Target: a lattice parameter c of 5.8835 Å for MnCo2 (CdI2 type), within 0.0020 Å, to be reached by adjusting the pressure. Runs use LDA in VASP. Possible settings: 0, 2.5, 5 and 7.5 GPa only.

Run one is at 7.5 GPa and gives 5.8387 Å. Next run: 2.5 GPa, chosen because the value is too low and pressure usually shortens the lattice parameters. It gives 5.8672 Å. A straight line through the last two runs reaches the target at about -0.4 GPa. The nearest available setting is 0 GPa, which gives 5.8821 Å. The search ends with this run, as the result lies within the tolerance.

Table of these runs, chronological:

```
pressure (GPa)   c (Å)
7.5             5.8387
2.5             5.8672
0               5.8821
```